Step by step: setting the volume per atom of Rh (fcc) with the biaxial strain in the plane normal to [111]

For Rh (fcc), we want to find the biaxial strain in the plane normal to [111] at which the volume per atom comes to 13.34 Å³, within 0.03 Å³. We answer this with calculations using LDA in the unnamed plane-wave code. The settings available to us are limited to -2.5, -1.25, -0.83, -0.42, 0, +0.42, +1.25, +1.67 and +2.08 %, so the search has to stay within these values.

To start, we run the calculation at +1.67 %. It gives 13.56 Å³.

Let us use what we know from physics. The current value is too high, and stretching a crystal usually gives it more volume. That points us toward 0 %, and the calculation gives 13.24 Å³.

If we draw a straight line through the last two results, it meets the target at roughly +0.52 %. We take the closest available setting, +0.42 %, and get 13.32 Å³.

We have reached 13.34 Å³ within the tolerance, and the search ends here.